We look for a crystal among 9 crystals that contain silicon whose minimum direct gap is 3.885 eV, to within 0.100 eV. Candidates are calculated one by one with PBEsol in VASP. The table below lists the formation energy of each candidate, taken from earlier calculations.

| candidate | structure | formation energy (eV/atom) |
|---|---|---|
| Ca2SiGeN4 | I-4 | -1.09 |
| Si3C5 | P-43m | 0.15 |
| HfCd4SiO8 | P2/m | -1.93 |
| Si3GeO8 | P321 | -2.57 |
| ZrSi2GeO8 | C2 | -2.64 |
| ZrPdSi | half-Heusler | -0.82 |
| KSiAsO | R3m | -0.53 |
| HfSi3PbO9 | P-6c2 | -2.83 |
| SiC | wurtzite | -0.27 |

For crystals that contain silicon, earlier results suggest that a higher formation energy usually comes with a smaller minimum direct gap, and the search follows this.

The first candidate is HfCd4SiO8, whose minimum direct gap comes out at 1.228 eV.

Since the value falls short of the target, HfSi3PbO9 was taken next because of its lower formation energy of -2.83 eV/atom. The result is 3.869 eV.

That matches the target of 3.885 eV, so this crystal is the one sought.